Finding the share of Ni replaced by Pt that gives YNiSb (half-Heusler) a chosen Young's modulus

The aim is to find the share of Ni replaced by Pt giving YNiSb (half-Heusler) a Young's modulus of 128.92 GPa, accurate to 0.90 GPa. Each run is a PBE calculation in the unnamed plane-wave code. We can run calculations at 0, 25, 50, 75 and 100 % and at no other settings.

The search begins with a run at 100 %, giving 121.22 GPa.

With the first run at the end of the available range and its result too low, the search can only move one way. Next is 75 %, which gives 125.75 GPa.

From a straight line through the last two runs, the target should lie near 58 %. A run at 50 %, the nearest setting on offer, gives 128.44 GPa.

That is close enough to the target of 128.92 GPa, and the search stops after three runs.

Here is the full list of runs from this section, in the order they were run.

| share replaced (%) | Young's modulus (GPa) |
|---|---|
| 100 | 121.22 |
| 75 | 125.75 |
| 50 | 128.44 |